We look for the crystal among 12 crystals of space group P4mm whose net spin moment per atom is 0.261 μB, within 0.060 μB, and calculate the net spin moment per atom of one candidate at a time with LDA (VWN) in FLEUR MaX-R8.1. All calculations start from structures that PBE had already relaxed.

For each candidate, earlier calculations already provide the density of states near the Fermi level. The following table summarises these values.

\begin{tabular}{lr}
\hline
candidate & DOS within 0.2 eV of the Fermi level (states/eV per atom) \\
\hline
FePdRh2 & 1.502 \\
TiNbCoRu & 1.086 \\
Co2Cu4PdPt & 0.777 \\
Co2NiCu4Pt & 0.777 \\
Co2CuPd & 0.931 \\
FeCo2Pd & 0.910 \\
TiTaCoRu & 1.084 \\
FeCoSiGe & 0.708 \\
CoRuSiGe & 0.678 \\
MnCo2Pd & 0.823 \\
CoNiSiGe & 0.619 \\
TiCoRuW & 0.875 \\
\hline
\end{tabular}

The choice follows a trend from earlier results for crystals of space group P4mm: those with a higher density of states near the Fermi level mostly have a larger net spin moment per atom.

We begin with FePdRh2 and obtain 0.721 μB. That is too high, so the next candidate has a lower density of states near the Fermi level: TiNbCoRu, at 1.086 states/eV per atom. It gives 0.265 μB. This meets the target of 0.261 μB, so this crystal is the one sought.